At which strain along [001] under uniaxial stress does the mean nearest-neighbour distance of Ga2O3 (C2/m) reach 1.8809 Å, within 0.0007 Å? We answer this with MACE-MPA-0 calculations in MACE 0.3.16. The setting can take the values -2.4, -1.2, 0, +1.2 and +2.4 %, and runs at intermediate settings are not possible.

At +2.4 %, the first result is 1.8896 Å. The value so far is too high. Since stretching a crystal usually moves its atoms apart, the next run moves to +1.2 %. It gives 1.8878 Å.

A linear estimate from the last two runs puts the target near −3.4 %. We run at −2.4 %, the closest available setting, and obtain 1.8759 Å. A straight line through the last two runs reaches the target at about −0.9 %. The nearest available setting is −1.2 %, which gives 1.8805 Å. That meets the target of 1.8809 Å within the tolerance. The search ends after four runs.